Step by step: setting the mean nearest-neighbour distance of TaWTe4 (P-6m2) with the biaxial strain in the (0001) plane

We look for the biaxial strain in the (0001) plane at which TaWTe4 (P-6m2) has a mean nearest-neighbour distance of 2.790 Å. A result within 0.001 Å of this counts as a match. All runs use rev-vdW-DF2 in VASP. To answer this, we work with a short list of settings: -1.5, 0, +1.5 and +3 %. No other settings can be used for the runs.

As a starting point we choose +1.5 %, and the calculation gives 2.780 Å.

The value so far is too low. We know that stretching a crystal usually moves its atoms apart, so the next setting should lie on the side this points to. We try +3 %, which gives 2.790 Å. This is within the tolerance, so we stop. In total the search needed two runs.